This section looks for an ionisation energy of 7.770 eV, to within 0.200 eV, among 14 films that contain potassium. The ionisation energy of each candidate is computed separately with PBE in ABINIT. Values of the band gap for all candidates were available from earlier calculations and are collected below.

| candidate | crystal structure | film | band gap (eV) |
|---|---|---|---|
| RbKS(111) | – | 9 Å, K at the surface | 1.872 |
| KF(001) | – | 8 Å, K at the surface | 5.143 |
| K3I2Br(10-10) | P-3m1 | 17.2 Å | 3.172 |
| KAlF4(100) | – | 7 Å, F at the surface | 6.374 |
| K3P(0001) | P6_3/mmc | 5.1 Å | 0.252 |
| KBr(001) | rock salt | 6.7 Å | 4.324 |
| KAlBrF3(100) | – | 7 Å, Br at the surface | 4.444 |
| KCl(110) | CsCl type | 13.6 Å | 4.207 |
| K4Na2Te3(110) | – | 8 Å, K at the surface | 1.775 |
| KAlHF3(100) | – | 7 Å, H at the surface | 5.577 |
| Rb2KF3(001) | – | 8 Å, Rb at the surface | 4.686 |
| KI(001) | rock salt | 7.2 Å | 3.974 |
| KNa2F3(001) | – | 8 Å, Na at the surface | 4.722 |
| KCaCO3F(11-20) | P-6m2 | 7.7 Å | 3.813 |

For films that contain potassium, earlier results indicate that the ionisation energy is mostly higher where the band gap is larger. The choice of candidates follows this.

1. A first calculation for KI(001) gives 5.796 eV.
2. This is too low, so a crystal with a larger band gap is next: KAlHF3(100), with a band gap of 5.577 eV. It gives 7.195 eV.
3. From a straight line through the two latest results, the target corresponds to a band gap of roughly 6.236 eV. Among the remaining crystals, KAlF4(100) (6.374 eV) is closest. Its result is 9.061 eV.

The search produced no match. Its rule and the results obtained narrow the required band gap to between 5.577 eV and 6.374 eV, and no candidate still untested lies in that range. Of the crystals computed, KAlHF3(100) gave the closest value, 7.195 eV.